We want to find the pressure at which YNi2B2C (I4/mmm) has a mean nearest-neighbour distance of 1.8091 Å, within 0.0020 Å. The runs are done with PBEsol, using VASP. We should keep in mind that runs can only be made at the following settings: 0, 5, 10 and 15 GPa.

At 0 GPa, the starting point, the result is 1.8466 Å. The value so far is too high. Since pressure usually brings the atoms closer together, the next setting should lie on the side this indicates, and so we take 5 GPa, which gives 1.8334 Å. The straight line through the two most recent results crosses the target close to 14.2 GPa. So we run at 15 GPa, the nearest setting, and get 1.8102 Å. This result is within the tolerance, so the search is finished.